The aim is to find the pressure at which Al (fcc) has a density of 2.804 g/cm³, to within 0.020 g/cm³. I use PBE in VASP 6.6.1. Runs are available at 0, 3, 6, 9 and 12 GPa and at no other settings.

At 0 GPa, the result is 2.720 g/cm³.

Result so far: too low. It is known that pressure raises the density, which points to 3 GPa. That run gives 2.818 g/cm³.

This result lies within the tolerance of the target, and I stop after two runs.